# A crystal with the wanted ionisation energy among films with (100) faces

This entry follows a search through 11 films with (100) faces for an ionisation energy of 6.445 eV, within 0.090 eV. Each candidate is calculated in turn with PBE, using CP2K. All geometries were relaxed with PBEsol first, and the values here were calculated on those. Earlier calculations give the band gap of each candidate, listed below.

| candidate | crystal structure | film | band gap (eV) |
|---|---|---|---|
| Mg3Zn2O5(100) | C2/m | 4.3 Å | 0.000 |
| KLaTi2O6(100) | I-42m | 10.9 Å | 2.408 |
| GeO2(100) | P4_2/mnm | 6.6 Å | 2.189 |
| AgBiTeO(100) | P4/nmm | 4.1 Å | 0.518 |
| LiInO2(100) | I4_1/amd | 10.8 Å | 1.899 |
| ScAlO3(100) | C2/m | 18.5 Å | 4.173 |
| Al2GaAs2P(100) | Imm2 | 9.9 Å | 0.778 |
| AlIn2Cu3O6(100) | C2/m | 15.2 Å | 0.384 |
| GaIn2As3(100) | Imm2 | 6.3 Å | 0.351 |
| TaBiTe4(100) | Pmn2_1 | 5.8 Å | 0.309 |
| YSc2InN4(100) | I-4m2 | 6.9 Å | 0.893 |

The choice is guided by earlier results for films with (100) faces, where the ionisation energy is mostly higher when the band gap is larger. The search begins with Al2GaAs2P(100), at 5.277 eV. Too low. We move to a larger band gap and try LiInO2(100) (1.899 eV), which gives 5.539 eV. Since that is too low, we pick KLaTi2O6(100), whose band gap is larger at 2.408 eV. Its result is 6.125 eV. That is too low, so next comes a crystal with a larger band gap: ScAlO3(100), at 4.173 eV. It gives 6.491 eV. So this is the crystal we were looking for.